The task was to find the pressure at which the density of Si4Ge3Pb2C3 (P3m1) reached 5.784 g/cm³, within 0.006 g/cm³. This was determined with optB88-vdW calculations in CP2K. Runs were possible only at 0, 0.5, 1 and 1.5 GPa.

At 0 GPa, the initial run yielded 5.739 g/cm³. It was known that pressure raises the density. As the current value was too low, the search moved to 1 GPa, which gave 5.824 g/cm³. By linear estimate from the two latest runs, the target lay near 0.53 GPa. The next run used 0.5 GPa and gave 5.782 g/cm³. This satisfied the target value, 5.784 g/cm³, within the tolerance. The search was stopped after three runs.